Using PBEsol in Quantum ESPRESSO 7.5, runs at several settings of share of Na replaced by Cs are made until the mean nearest-neighbour distance of NaI (rock salt) lies within 0.03 Å of 3.60 Å. Results can be obtained for 0, 25, 50, 75 and 100 %, and for no other settings.

A first calculation at 75 % yields 3.72 Å. One run cannot tell which way lowers the value, so the next is at 50 %. It gives 3.60 Å. The search therefore ends here, after two runs, with a result close enough to 3.60 Å.